A minimum direct gap of 5.3 eV, within 0.2 eV, is the target. The 12 candidates are crystals that contain oxygen, and each is calculated individually with SCAN in VASP 6.6.1. The crystal structures had been relaxed with PBEsol before these calculations.

The following table lists the mean atomic mass, which is known for every candidate.

```
candidate,mean atomic mass (u)
Hf2TiO6 (P-3m1),55.65
Tl2S3N2O3 (Pm),58.10
Li8SiO6 (P6_3cm),11.97
Rb2S3N2O3 (Pm),34.31
MgGeO3 (R-3),28.99
HfSiO4 (F-43m),45.10
SrHfCO (P3m1),73.53
SiO2 (P4_12_12),20.03
ScTaO4 (P2/c),48.32
SiO2 (P3_221),20.03
Hf2GeSnO8 (Cmmm),56.36
CaZrAl2O6 (R32),28.13
```

For crystals that contain oxygen, earlier results link mean atomic mass and minimum direct gap. Those with a higher mean atomic mass mostly have a smaller minimum direct gap. This relation guides the choice.

The first candidate, Tl2S3N2O3, gives 1.1 eV. Since the result is too low, Li8SiO6 is chosen next for its lower mean atomic mass of 11.97 u. It yields 5.2 eV. The result meets the target of 5.3 eV within the tolerance. This crystal is the one sought, and the search ends after two runs.